Which biaxial strain in the (001) plane gives TiSi3C4 (P-4m2) a density of 3.332 g/cm³, to within 0.008 g/cm³? We find out by calculating with PBEsol in VASP 6.6.1. The settings we can actually compute are -2, -1, 0, +1 and +2 %, and that is the full list.

We begin with 0 %, which gives 3.405 g/cm³. Right now we are too high. Here the physics helps: stretching a crystal usually lowers its density. That points us to +1 %, which gives 3.366 g/cm³. A straight line through our last two results says about +1.9 %. We pick +2 %, the setting nearest to it, and get 3.329 g/cm³. This one lands close enough to 3.332 g/cm³, inside the tolerance, and the search ends.